**Worked example: searching crystals of space group R3 for a target volume per atom**

The task: among 10 crystals of space group R3, find one with a volume per atom of 11.982 Å³, give or take 0.400 Å³. Each candidate is calculated separately with PET-MAD-S 1.6, using UPET 0.3.1.

We already know the mean atomic mass of every candidate, as listed below.

\begin{tabular}{lr}
\hline
candidate & mean atomic mass (u) \\
\hline
Al2GaInSe6 & 71.23 \\
AlGa2InSe6 & 75.51 \\
LuGaIn2O6 & 57.03 \\
Li2HfWS6 & 56.86 \\
AlGa2N3 & 34.74 \\
NaLiVBiO6 & 38.58 \\
Al2GaInS6 & 43.09 \\
Mg5ZnSe6 & 55.06 \\
AlGa2InS6 & 47.36 \\
CuPdSn2 & 101.85 \\
\hline
\end{tabular}

This trend holds for crystals of space group R3 in earlier results: a higher mean atomic mass mostly comes with a larger volume per atom. It helps us decide which candidate to try.

The first candidate is AlGa2InSe6. Its volume per atom comes out as 22.285 Å³.

Too high a result points to a lower mean atomic mass, and AlGa2N3, at 34.74 u, is calculated next, yielding 11.053 Å³.

A linear estimate from the last two results suggests a mean atomic mass of roughly 38.11 u. We take NaLiVBiO6, whose mean atomic mass of 38.58 u is nearest, and get 11.848 Å³.

That matches the target of 11.982 Å³, so the search ends with this crystal.